### Finding a target minimum direct gap in crystals of three elements

This search covers 13 crystals of three elements. The target is a minimum direct gap of 1.050 eV, within 0.100 eV, and each candidate gets its own SCAN run in GPAW. Before the calculations, the structures were relaxed with PBEsol.

The table lists the known mean atomic mass of every candidate.

| candidate | mean atomic mass (u) |
|---|---|
| PbTiO3 (P4mm) | 61 |
| ScTaO4 (P-4m2) | 48 |
| Zr3Hf2O10 (C2/m) | 53 |
| ScGaN2 (P3m1) | 36 |
| Y3TaO7 (Cmcm) | 51 |
| HfSnO4 (Cmmm) | 60 |
| CsCuO (Cmcm) | 71 |
| LaCuO2 (R-3m) | 59 |
| Ca2HN (R-3m) | 24 |
| Ga3In5Se8 (C2) | 88 |
| Ga3AlAs4 (I-42m) | 67 |
| MgZnO2 (Pmc2_1) | 30 |
| LiInTe2 (P3m1) | 94 |

Earlier results for crystals of three elements show that a higher mean atomic mass mostly goes with a smaller minimum direct gap. This guides the choice.

1. First candidate: LiInTe2, with 0.271 eV.
2. The value is below the target. We move to a lower mean atomic mass and try CsCuO (71 u), which gives 1.375 eV.
3. Too high. Next is Ga3In5Se8, whose mean atomic mass is higher, at 88 u. The result is 0.960 eV.

This is the crystal we wanted. We stop here.